Goal: find the pressure at which LaNb2AgO7 (I-4m2) has a mean nearest-neighbour distance of 2.0146 Å within 0.0020 Å, using PET-MAD-S 1.6 calculations in UPET 0.3.1. At settings other than 0, 2.5, 5, 7.5 and 10 GPa, no runs can be done.

The search begins at 0 GPa, with a result of 2.0346 Å.

Next is 5 GPa, chosen because pressure usually brings the atoms closer together and the value so far is too high. It gives 2.0159 Å. The target of 2.0146 Å is met within the tolerance, and the search is complete after two runs.